**Tuning the density of InAs (zinc blende) by share of As replaced by P**

This entry determines, by GFN1-xTB calculations in tblite, the share of As replaced by P at which InAs (zinc blende) attains a density of 5.561 g/cm³ within 0.050 g/cm³. I can only run calculations at the following settings: 0, 25, 50, 75 and 100 %.

A first calculation at 25 % yields 5.363 g/cm³. The value is below the target. A single run does not tell me the direction, so I try 50 % next and get 5.110 g/cm³.

On a straight line through the last two runs the target lies at about 5 %, so I go to 0 %, the nearest setting on offer. It gives 5.590 g/cm³. That meets the target: at 0 % the value is 5.590 g/cm³, after three runs in all.